**Adjusting the share of Os replaced by Co to set the lattice parameter a of Os (hcp)**

At which share of Os replaced by Co does the lattice parameter a of Os (hcp) reach 2.52 Å, within 0.01 Å? We answer this with a series of PET-OMat-S calculations in UPET 0.3.1. Because the runs could be performed only at 0, 16.7, 66.7, 83.3 and 100 %, the search for the wanted value is restricted to these settings.

A first calculation at 100 % gives 2.49 Å. With the first run at a limit of the range and its value too low, the search could move in one direction only. It turned next to 66.7 %, and the result was 2.56 Å. Drawing a straight line through the last two results places the target near 86 %. The run at 83.3 %, the nearest possible setting, gives 2.52 Å. That is close enough to the target of 2.52 Å, and the search is complete after three runs.